## Screening crystals of space group C2/m that contain iron for a target bulk modulus

Which of 8 crystals of space group C2/m that contain iron has a bulk modulus of 165 GPa, to within 1 GPa? To answer this, the bulk modulus is calculated candidate by candidate with MEAM, using LAMMPS. For each candidate, the volume per atom is already known from previous calculations, as the table shows.

| candidate | volume per atom (Å³) |
|---|---|
| MnFeCo2Ni4 | 11.261 |
| Fe6Co | 11.650 |
| FeCo2Ni2 | 11.219 |
| FeNi4 | 11.186 |
| Fe4Ni | 11.663 |
| MnFeNi2 | 11.560 |
| MnFe6 | 11.817 |
| FeCo3 | 11.298 |

Earlier results for crystals of space group C2/m that contain iron show that those with a larger volume per atom mostly have a lower bulk modulus, and this guides the choice of the next candidate. For Fe6Co, with which the search opens, the result is 185 GPa. To bring the value down toward the target, a crystal with a larger volume per atom is chosen next: MnFe6, at 11.817 Å³, which gives 165 GPa. That agrees with the target of 165 GPa closely enough, so this is the crystal in question, and the search stops.